Our target is a minimum direct gap of 0.27 eV for Cd4Te3Se (P3m1), with a tolerance of 0.01 eV. The quantity to vary is the biaxial strain in the (0001) plane. Calculations are done with PW91 in GPAW. The geometries used here come from an earlier relaxation with r2SCAN. The calculations are limited to the settings -2, -1, 0, +1 and +2 %.

At 0 %, the calculation gives 0.33 eV. The value exceeds the target. We do not yet know the direction of change, so a second run is made at -1 %. The result is 0.31 eV. We draw a straight line through the last two results. It meets the target near -3.0 %. We run at -2 %, the closest setting, and get 0.27 eV. The value matches the target within the tolerance. The search is complete after three runs.

The table that follows repeats each run described above. The runs are given in the order in which they were made.

\begin{tabular}{lr}
\hline
strain (\%) & minimum direct gap (eV) \\
\hline
0 & 0.33 \\
-1 & 0.31 \\
-2 & 0.27 \\
\hline
\end{tabular}